Runs with rigid-ion Morse in LAMMPS determine at which biaxial strain in the (110) plane the mean nearest-neighbour distance of BaSrTi2O6 (Fm-3m) comes to 2.1551 Å, within 0.0020 Å. The available settings are limited to -2.4, -1.2, 0, +1.2 and +2.4 %.

A first run at -2.4 % gives 2.1107 Å. The value so far is too low. Since stretching a crystal usually moves its atoms apart, the next setting is 0 %, which gives 2.1465 Å. Continuing in the same direction, a run at +1.2 % gives 2.1506 Å. The last two runs, joined by a straight line, point to about +2.5 %. The nearest setting, +2.4 %, gives 2.1555 Å. This is within tolerance of the target, 2.1551 Å, and the search ends after four runs.